The task is to identify which of 13 films that contain oxygen has an ionisation energy of 5.64 eV, within 0.20 eV. The ionisation energy is calculated with PBE in Quantum ESPRESSO, one candidate at a time. Values of the band gap from earlier calculations are listed below for all candidates.

```
candidate       crystal structure                    film  band gap (eV)
La3LuO6(11-20)               P3m1                   3.9 Å            2.7
GeO2(0001)                      –  10 Å, O at the surface            3.3
Cu3AgO2(0001)                R-3m                  12.3 Å            0.8
SrBiBrO2(100)                Cmcm                   8.8 Å            1.3
MgGeO3(100)                  C2/m                  11.6 Å            1.8
HfSnO4(001)                P2_1/m                  13.6 Å            2.0
LaSO(110)                    Cmce                   8.1 Å            1.9
HgAs2O6(11-20)              P-31m                   5.0 Å            2.5
SiO2(100)                    P2_1                   4.4 Å            5.4
BiAsO4(001)                I4_1/a                   8.9 Å            2.5
Na2Ag2TeO(100)               Cmm2                  16.3 Å            1.6
Bi2TeO2(101)               I4/mmm                   7.7 Å            0.9
ScAlO3(001)                  Pnma                   5.0 Å            3.2
```

Among films that contain oxygen, a larger band gap has in earlier results mostly gone with a higher ionisation energy, and the selection is guided accordingly. The search begins with HgAs2O6(11-20), which gives 7.31 eV. The value is above the target. A smaller band gap is therefore sought, and SrBiBrO2(100) (1.3 eV) is calculated next, giving 5.69 eV. This crystal therefore meets the target of 5.64 eV, and the search concludes after two runs.